The question is which of 13 films with (11-20) faces has an ionisation energy of 5.129 eV, within 0.090 eV. The ionisation energy is calculated with r2SCAN in VASP, one candidate at a time. Previous calculations have already provided the band gap of all candidates, as shown here:

| candidate | crystal structure | film | band gap (eV) |
|---|---|---|---|
| Zn3Te2Se(11-20) | P3m1 | 8.5 Å | 2.215 |
| Sn2TeSe(11-20) | R-3m | 4.3 Å | 1.249 |
| Al2InPN2(11-20) | P3m1 | 6.9 Å | 0.824 |
| Na2PtC2(11-20) | P-3m1 | 9.1 Å | 0.264 |
| MgZnTe2(11-20) | R3m | 8.8 Å | 2.610 |
| SnPb4Se3S2(11-20) | R-3m | 6.4 Å | 0.216 |
| In2SbAs(11-20) | P3m1 | 4.4 Å | 1.805 |
| ScTlS2(11-20) | P6_3/mmc | 5.6 Å | 1.614 |
| Ga3InSb2As2(11-20) | P3m1 | 8.6 Å | 1.285 |
| MgZnSeS(11-20) | P3m1 | 4.0 Å | 3.545 |
| KZnP(11-20) | P6_3/mmc | 8.1 Å | 1.765 |
| MgHg2S3(11-20) | P3m1 | 4.1 Å | 2.167 |
| MnZn4Se5(11-20) | R3m | 8.2 Å | 1.635 |

Looking at earlier results for films with (11-20) faces, the ones with a larger band gap mostly show a higher ionisation energy, so the band gap serves as a guide in the choice. For MnZn4Se5(11-20), the first one tried, the ionisation energy is 5.497 eV. Too high. A smaller band gap should help, so Sn2TeSe(11-20) is next, with a band gap of 1.249 eV, and it gives 4.888 eV. A straight line through the last two results puts the target at a band gap of about 1.402 eV. Of the remaining candidates, Ga3InSb2As2(11-20) comes nearest (1.285 eV), and it gives 5.097 eV. So this crystal is the one, found after three runs.